We search for the share of Ga replaced by Al that sets the formation energy of Ga3Sb3As4P2 (Cm) to −0.0950 eV/atom within 0.0050 eV/atom. Each run uses rev-vdW-DF2 in VASP 6.6.1. Calculations are available only at 0, 33.3, 66.7 and 100 %.

At 66.7 %, the first calculation yields −0.1243 eV/atom.

This value is too low. One run does not show the direction, so we try 0 %. It gives −0.0624 eV/atom.

The last two runs define a straight line. This line meets the target at about 35 %. We use 33.3 %, the nearest available setting, and obtain −0.0927 eV/atom.

This is within the tolerance, so no further run is needed.